Which of the crystals of space group P4mm that contain oxygen has the wanted mean nearest-neighbour distance

Here the candidates are 13 crystals of space group P4mm that contain oxygen, and the target is a mean nearest-neighbour distance of 2.24 Å within 0.02 Å. We compute it with MACE-MPA-0+D3(BJ) in MACE for one crystal at a time.

The following table gives the known mean atomic mass of each candidate.

| candidate | mean atomic mass (u) |
|---|---|
| KNbO3 | 36 |
| SrCaTi2O6 | 32 |
| In2IBrO2 | 78 |
| ZrHfPb2O6 | 78 |
| CaTi3Pb2O9 | 49 |
| HfTiPb2O6 | 74 |
| NaHf2BiO6 | 68 |
| KYTaBiO6 | 61 |
| CaZrI2O2 | 70 |
| Ba2Sr2Zr3HfO12 | 55 |
| ZrSnO3 | 52 |
| ZnPb3O4 | 94 |
| SrTiO3 | 37 |

Previous results for crystals of space group P4mm that contain oxygen indicate that the mean nearest-neighbour distance is mostly larger when the mean atomic mass is higher. That helps us choose among the candidates.

Our first candidate, SrTiO3, gives 2.08 Å. As the value falls short of the target, the next candidate is chosen with a higher mean atomic mass. This is Ba2Sr2Zr3HfO12 (55 u), which yields 2.25 Å. This is the crystal that meets the target of 2.24 Å, so the search is complete.